### A target mean nearest-neighbour distance among crystals that contain tantalum

Which of these 11 crystals that contain tantalum has a mean nearest-neighbour distance of 2.721 Å, within 0.030 Å? We calculate the mean nearest-neighbour distance one candidate at a time with PBEsol in Quantum ESPRESSO. Listed below is the known mean atomic mass for each of the candidates.

| candidate | structure | mean atomic mass (u) |
|---|---|---|
| Ta2Mo5 | I4/mmm | 120.2 |
| TaSi2C3 | P3m1 | 45.5 |
| TaMoC2 | C2/m | 75.2 |
| Ta3Mo | Fm-3m | 159.7 |
| TaAlCoAg | F-43m | 93.7 |
| TaNb4N5 | R-3m | 62.3 |
| LiTaNCl | P-6m2 | 59.3 |
| TaGaPb2N4 | P4mm | 90.1 |
| Sr2TaAlO6 | Fm-3m | 47.9 |
| Hf2TaSi3C6 | P3m1 | 57.9 |
| Ti2TaC2N | I4mm | 52.5 |

Among crystals that contain tantalum, a higher mean atomic mass has mostly gone with a larger mean nearest-neighbour distance in earlier results. That guides which candidate we try.

The first calculation, for Ti2TaC2N, gives a mean nearest-neighbour distance of 2.115 Å.

Since that is too low, we choose Ta2Mo5, with a higher mean atomic mass of 120.2 u, and obtain 2.724 Å.

So this crystal is the one we were looking for.